We search for the pressure at which the mean nearest-neighbour distance of Ga2TeSe (P-6m2) equals 2.477 Å within 0.002 Å, using PBE+D3(BJ) in VASP. Runs can only be done at 0, 1, 2, 3 and 4 GPa. Nothing in between is available.

A first run at 0 GPa gives a value of 2.512 Å. The value so far is too high. Since pressure usually brings the atoms closer together, the next run moves to 1 GPa, which gives 2.500 Å. A straight line through the last two runs reaches the target at about 2.9 GPa. The nearest available setting is 3 GPa, which gives 2.478 Å. This meets the tolerance, which ends the search after three runs.